Using PBEsol in the unnamed code, we look for the strain along [111] under uniaxial stress that brings the minimum direct gap of AlIn3P4 (P-43m) to 1.10 eV, allowing a tolerance of 0.01 eV. Calculations are available only at the following settings: -3, -2, -1 and 0 %.

We begin at 0 %, where the calculation yields 1.19 eV. Starting from an end setting, the search obtained a value above the target, so only settings on the opposite side remain under consideration. Of these, -2 % is taken next and gives 1.14 eV. A straight line through the last two runs reaches the target at about -3.6 %. The nearest available setting is -3 %, which gives 1.10 eV. This meets the target: at -3 %, the value is 1.10 eV, close enough to 1.10 eV. The search took three runs.